### Lattice parameter c of Zr3Ti2O10 (I4/mmm) as a function of pressure

A target lattice parameter c of 25.11 Å, with a tolerance of 0.01 Å, is set for Zr3Ti2O10 (I4/mmm). The required pressure is located by calculations with rigid-ion Morse in LAMMPS. The available settings are limited to 0, 1.5, 3 and 4.5 GPa.

A value of 25.16 Å results from the initial run at 1.5 GPa. The value obtained so far is too high. Since pressure usually shortens the lattice parameters, 4.5 GPa was run next, and 25.07 Å was obtained.

From a straight line through the two most recent results, the target is expected near 3.2 GPa. At 3 GPa, the closest available setting, 25.11 Å is obtained. The target of 25.11 Å is thereby met within the tolerance. No further runs are needed.